The question is which biaxial strain in the (0001) plane gives AlGa2P3 (P3m1) a maximum zone-centre phonon frequency without LO shift of 456.8 cm⁻¹, with a tolerance of 0.8 cm⁻¹. Runs with PBEsol in the unnamed plane-wave code settle it. The setting must come from the list -1.2, 0, +1.2 and +2.4 %, as these are the only values at which a run is possible.

The search opens with a run at 0 %. It yields 462.1 cm⁻¹. This value is too high, and one run does not tell us which way to go, so we add a second run at −1.2 %. It gives 468.7 cm⁻¹. From a linear estimate through the last two points, the target lies at about +1.0 %. At +1.2 %, the closest available setting, the calculation gives 456.6 cm⁻¹. This meets the target 456.8 cm⁻¹ within the tolerance and ends the search after three runs.

The following table lists every run described above, in the order in which it was made.

```
strain (%)	max. phonon at Γ, no LO shift (cm⁻¹)
0	462.1
-1.2	468.7
1.2	456.6
```